The target is a volume per atom of 11.037 Å³ (within 0.030 Å³) for AlBPN (P3m1). Calculations with PBE in VASP locate the required biaxial strain in the (0001) plane. Within this study, simulations are restricted to -3, -2, -1 and 0 %.

Starting from 0 %, the result is 11.620 Å³. The value so far is too high. Since stretching a crystal usually gives it more volume, the next run uses −2 % and gives 11.225 Å³. Next comes −3 %, the setting closest to the linear estimate of about −3.0 %. It gives 11.029 Å³. Since this matches the target of 11.037 Å³ within the tolerance, no further runs are needed.